The question addressed was at which shear strain ε_xy the shortest interatomic distance of C (diamond) attains 1.544 Å, within 0.001 Å. It was answered by PBE calculations performed with the unnamed plane-wave code. For this search, computations are limited to the settings 0, +0.29, +0.57, +0.86, +1.14, +1.43, +1.71 and +2 %.

A first calculation was made at +1.14 %, yielding 1.536 Å. With the value below the target and only one run available, a second point was required. At +0.86 %, 1.538 Å was obtained. The last two results, joined by a straight line, place the target at about +0.02 %. At 0 %, the nearest setting available, 1.547 Å was obtained. Drawing a straight line through the last two points yields about +0.29 % for the target. The next run was therefore performed at +0.29 %, giving 1.544 Å. The target of 1.544 Å is thus met within the tolerance, and the search is ended after four runs.